We want the formation energy of W2MoSi6 (C222) to come to -0.075 eV/atom, within 0.020 eV/atom, and ask which share of Si replaced by Ge achieves this. The answer comes from PET-MAD-S 1.6 calculations in UPET. The choice is restricted to 0, 16.7, 50, 83.3 and 100 %, since these are the only settings at which a run can be made.

The search opens with a run at 100 %, which gives 0.083 eV/atom. Starting at an end of the range gave a value that was too high. That leaves a single direction to search in, and the next choice is 50 %. It yields -0.077 eV/atom. The search is finished, since this value is close enough to -0.075 eV/atom. It took two runs.